### Biaxial strain in the (0001) plane as a control on the volume per atom of ZnHgSeS (R3m)

This search targets a volume per atom of 24.57 Å³, within 0.09 Å³, for ZnHgSeS (R3m). The variable is the biaxial strain in the (0001) plane, and PET-MAD-S 1.6+D3(BJ) calculations in UPET supply each value. We restrict the runs to -3, -1.5, 0, +1.5 and +3 %, and no intermediate settings are computed.

We begin at 0 % and obtain 23.88 Å³. The value so far is too low. Since stretching a crystal usually gives it more volume, the search moves to +3 %, which gives 24.74 Å³. The target lies between the results at 0 % and +3 %, so the next run is at +1.5 %, between them. It gives 24.29 Å³. Between the adjacent settings +1.5 % and +3 %, the result passes through 24.57 Å³, but neither setting comes within the tolerance. Of the two, +3 % lies closer, giving 24.74 Å³. Interpolating linearly, the target corresponds to roughly +2.4 %.